**Minimum direct gap of BP (P6_3/mmc) as a function of biaxial strain in the (0001) plane**

The task is to locate the biaxial strain in the (0001) plane for which the minimum direct gap of BP (P6_3/mmc) equals 0.96 eV, with a tolerance of 0.01 eV. All runs use r2SCAN+rVV10 in VASP. Because the runs were restricted to -1.5, -0.75, 0, +0.75 and +1.5 %, intermediate settings are not considered here.

For the first run, at 0 %, the value obtained is 1.02 eV. This is above the target, and a single run does not show in which direction to move, so a second run is made at +1.5 %. It gives 1.07 eV. A linear estimate based on the last two results gives about -1.80 %. At -1.5 %, the nearest available setting, the value is 0.96 eV. The result is close enough to the target value of 0.96 eV, so the search ends after three runs.